Search for the share of Ni replaced by Pt that sets the lattice parameter c of GaNi6Si (P4/mmm)

At what share of Ni replaced by Pt does the lattice parameter c of GaNi6Si (P4/mmm) reach 7.134 Å, within 0.010 Å? Calculations with PET-OMat-S in UPET are used to answer this. The available settings are limited to 0, 4.17, 8.33 and 16.67 %.

At 16.67 %, the first run yields 7.278 Å. The value from the first run, at the end of the range, is too high. The search therefore continues on the one remaining side with 4.17 %, which yields 7.141 Å. The result lies within the tolerance, so the search stops here.